**Finding the strain along [100] under uniaxial stress that gives Mg5ZnS6 (C2/m) the wanted volume per atom**

For Mg5ZnS6 (C2/m), the volume per atom should come to 17.31 Å³, within 0.02 Å³, and the task is to find the strain along [100] under uniaxial stress that does this. Calculations are made with r2SCAN in VASP. The calculations can be set up at -2, -1, 0, +1 and +2 %, and at no other settings.

I start at +2 %, which gives 17.50 Å³. So far the result is too high. It is known that stretching a crystal usually gives it more volume. That points to +1 % as the next setting, and it gives 17.40 Å³.

A straight line through the last two runs reaches the target at about +0.1 %. The nearest available setting is 0 %, which gives 17.30 Å³. This lies within the tolerance of the target, so the search ends here.